Screening crystals that contain boron for a target c-axis lattice thermal conductivity at 300 K

Using PBEsol in VASP 6.6.1, I went through 12 crystals that contain boron one at a time to find one with a c-axis lattice thermal conductivity at 300 K of 57.13 W/(m K), allowing 4.00 W/(m K).

For each candidate, the transverse speed of sound from earlier calculations is shown in the table.

| candidate | structure | transverse speed of sound (km/s) |
|---|---|---|
| B2PN | P-4m2 | 8.18 |
| InBO3 | R-3c | 3.62 |
| AlB2Sb3 | I-4m2 | 3.10 |
| Al2BSbP2 | P3m1 | 3.91 |
| AlB2N3 | I-4m2 | 8.03 |
| AlBP2 | R3m | 5.24 |
| B2PN | P3m1 | 7.74 |
| AlBSbAs | R3m | 3.36 |
| SrSnB2O6 | R-3 | 3.33 |
| GaBAs2 | P-4m2 | 3.54 |
| Al2BP3 | P3m1 | 4.69 |
| Al3B2As3P2 | R3m | 3.85 |

I relied on a trend seen in earlier results for crystals that contain boron: a higher transverse speed of sound mostly came with a higher c-axis lattice thermal conductivity at 300 K.

My first pick was AlB2Sb3, with a result of 26.35 W/(m K). Too low, so I moved to a higher transverse speed of sound and tried Al2BP3, whose transverse speed of sound is 4.69 km/s. The result was 28.00 W/(m K). The result was below the target, so the next candidate needed a higher transverse speed of sound. I chose AlBP2 (5.24 km/s), which gave 58.25 W/(m K). That was within the tolerance of the target, so this crystal was the one I was looking for.